The aim is the strain along [11-20] under uniaxial stress at which Al3B4N7 (R3m) has a volume per atom of 7.80 Å³, to within 0.01 Å³. Calculations use PBEsol in VASP 6.6.1. Only the settings -1, -0.5, 0, +0.5 and +1 % are available for calculation, and no values in between can be run.

First, 0 %: the run gives 7.84 Å³. It is known that stretching a crystal usually gives it more volume. Because the current value is too high, the next run used -0.5 % and obtained 7.82 Å³. By a straight line through the last two runs, the target lies at about -1.00 %. Taking the nearest setting, -1 %, the result is 7.80 Å³. That result is within the tolerance, and the search stops after three runs.